The band gap is to be calculated with HSE06@PBE in GPAW, one crystal at a time, until one of 13 crystals of space group P-4m2 that contain selenium is found with a value of 2.825 eV, within 0.070 eV. The geometries come from a prior relaxation with PBEsol, a method other than the one used for the properties. For every candidate, the mean atomic mass is known in advance:

```
candidate  mean atomic mass (u)
Zn6SeS5                   52.63
MgHgSe2                   95.71
ZrHf3Se8                 104.87
Mg4Te3Se                  69.87
CsKCdSe2                  88.47
MgCdSe2                   73.66
CsRbMgSe2                 80.12
CsKZnSe2                  79.07
CsMgAgSe2                 84.61
CsNaMgSe2                 67.63
MgZnSe2                   61.91
ZnCdSe2                   83.93
Cd4TeSeS2                 90.04
```

Among crystals of space group P-4m2 that contain selenium, a higher mean atomic mass has mostly gone together with a smaller band gap in earlier results. The search uses this as a guide.

1. The first run is for ZnCdSe2 and gives 1.720 eV.
2. The value is too low. We move to a lower mean atomic mass and take CsNaMgSe2 (67.63 u), which gives 2.313 eV.
3. From the last two points, a straight line suggests a mean atomic mass of about 53.56 u. Among those left, Zn6SeS5 is closest at 52.63 u. Its result is 3.093 eV.
4. The straight line through the two latest results reaches the target at a mean atomic mass near 57.78 u, so MgZnSe2, at 61.91 u the nearest remaining choice, is calculated next. It gives 2.816 eV.

With this the search is complete. This crystal meets the target of 2.825 eV within the tolerance.